The density of states near the Fermi level of PtBi2 (Pa-3) was calculated with VASP at the r2SCAN level for several values of the share of Bi replaced by Sb, until a value of 0.14 states/eV per atom was reached within 0.01 states/eV per atom. The available settings are restricted to 0, 12.5, 62.5, 87.5 and 100 %.

A value of 0.33 states/eV per atom resulted from the initial run at 0 %.

The first run sat at the edge of the available settings and exceeded the target. The search therefore moved inward to 62.5 %, where the result was 0.22 states/eV per atom.

The last step went in the right direction but not far enough, so 100 % was tried next. It gave 0.14 states/eV per atom.

With this value, the target is reproduced within the tolerance, and the search was terminated.